I want to find the pressure at which Mg2SiGeN4 (Pc) has a mean nearest-neighbour distance of 1.825 Å, to within 0.001 Å. The runs use r2SCAN in the unnamed code. Runs are possible only at the following settings: 0, 2.5, 5 and 10 GPa.

At 2.5 GPa the result is 1.832 Å. So far the result is too high. It is known that pressure usually brings the atoms closer together. That points to 5 GPa as the next setting, and it gives 1.825 Å. This meets the target of 1.825 Å within the tolerance, which ends the search.